Search among crystals of two elements for a specified density

Target: a density of 9.006 g/cm³, within 0.200 g/cm³, among 9 crystals of two elements. Each candidate is calculated in turn with optB88-vdW in VASP.

For guidance, the table gives the already known mean atomic mass of every candidate.

| candidate | mean atomic mass (u) |
|---|---|
| V2H (C2/m) | 34 |
| Sn7C (P-43m) | 105 |
| ZrSe2 (fluorite) | 83 |
| Li3Sb (Fm-3m) | 36 |
| Cu5Ag (P4/mmm) | 71 |
| WO2 (R3m) | 72 |
| HgO (Pnma) | 108 |
| VPt (Pmma) | 123 |
| InAs (rock salt) | 95 |

Within crystals of two elements, the mean atomic mass and the density have tended to rise together: those with a higher mean atomic mass mostly have a higher density. This informs the choice.

VPt was calculated first and gives 14.274 g/cm³.

The value is above target. A lower mean atomic mass should help, so WO2 (mean atomic mass 72 u) was run next and gives 10.308 g/cm³.

Too high. Moving to a lower mean atomic mass, the next candidate is Cu5Ag (71 u), which gives 9.095 g/cm³.

Target of 9.006 g/cm³ met. This crystal is the one the search was after.